This section describes a search for the pressure that brings the volume per atom of In2CuSnO6 (P-6m2) to 11.63 Å³, within 0.07 Å³. All runs use PET-OMat-S in UPET 0.3.1. Runs can be carried out at 0, 5, 10 and 20 GPa only.

The first run, at 5 GPa, gives 12.57 Å³. With the value too high, the relation that pressure lowers the volume per atom determines the side on which to continue. The run at 10 GPa returns 12.22 Å³. From the last two points, a linear estimate puts the target at roughly 18.4 GPa. Using 20 GPa, the nearest available setting, the calculation gives 11.64 Å³. This value agrees with the target of 11.63 Å³ within the tolerance, so no further run is required.

A complete record of the runs described above, in the order of execution, is given below.

\begin{tabular}{lr}
\hline
pressure (GPa) & volume per atom (Å³) \\
\hline
5 & 12.57 \\
10 & 12.22 \\
20 & 11.64 \\
\hline
\end{tabular}